The aim was to find which of 10 crystals of two elements has a minimum direct gap of 9.341 eV, within 0.300 eV. Candidates were calculated one after another using TASK in VASP 6.6.1. The crystal structures had been relaxed beforehand with a different method, HSE06+D3.

The candidates and their known mean atomic mass are listed below.

```
candidate	mean atomic mass (u)
Se2C (rutile)	56.7
Al2Se5 (C2/m)	64.1
SO2 (Aea2)	21.4
CO2 (Cmce)	14.7
CO (Pnma)	14.0
CS2 (Cmce)	25.4
SiSe2 (CdI2 type)	62.0
RuO4 (C2/c)	33.0
GeF4 (C2/c)	29.7
CO2 (P4_2/mnm)	14.7
```

Among crystals of two elements, a higher mean atomic mass mostly goes with a smaller minimum direct gap, according to earlier results. We use this to guide the search.

For the first candidate, Al2Se5, the minimum direct gap came out as 2.161 eV.

The last result fell short of the target. We therefore moved to a lower mean atomic mass and calculated CO2 (Cmce) (14.7 u), obtaining 9.512 eV.

It is therefore the crystal that was looked for. The search required two runs.